The search here runs through 12 crystals of three elements, looking for a minimum direct gap of 3.515 eV within 0.100 eV. Each candidate is calculated in turn with r2SCAN+rVV10, using the unnamed plane-wave code. As a starting point, here is the formation energy of each candidate from earlier calculations.

```
candidate	structure	formation energy (eV/atom)
MgHgI4	P-4m2	-1.01
SiPbN2	P3m1	-0.27
MgCd4Te5	R3m	-0.61
LiTaO3	R3c	-2.98
H8C16S3	P2_12_12_1	0.03
Sr3Zr2O7	I4/mmm	-3.52
Pb3SeS2	Immm	-0.71
WMoTe4	Cm	-0.19
Cu4SeO	P-43m	-0.18
LuAuO2	P6_3/mmc	-2.45
Ca2SnO4	Pbam	-2.80
CuPN2	I-42d	-0.33
```

For crystals of three elements, earlier calculations suggest that the minimum direct gap is mostly smaller when the formation energy is higher. The choice of candidates follows that trend.

First up is SiPbN2, with a result of 1.651 eV. To bring the value up, a crystal with a lower formation energy is chosen: LuAuO2, at -2.45 eV/atom. It gives 2.883 eV. Since the value is below the target, LiTaO3 follows, its formation energy of -2.98 eV/atom being lower. It returns 4.406 eV. Joining the last two results with a straight line points to a formation energy of roughly -2.67 eV/atom. That makes Ca2SnO4, with -2.80 eV/atom, the next choice. It returns 3.511 eV. This crystal fits, and the search ends here.